## The volume per atom of ReW3S8 (Pmm2) as a function of strain along [001] under uniaxial stress

We look for the strain along [001] under uniaxial stress at which the volume per atom of ReW3S8 (Pmm2) reaches 17.03 Å³, within 0.03 Å³, using PBE+D3(BJ) in the unnamed code. We can run at -2.4, -1.2, 0, +1.2 and +2.4 % only.

The first run, at 0 %, gives 17.32 Å³. The value so far is too high. Since stretching a crystal usually gives it more volume, the next run uses -1.2 %, which gives 17.18 Å³. Next, a linear estimate: about -2.5 %. The nearest available setting is -2.4 %, and it gives 17.04 Å³. That is close enough to the target of 17.03 Å³, and the search stops here.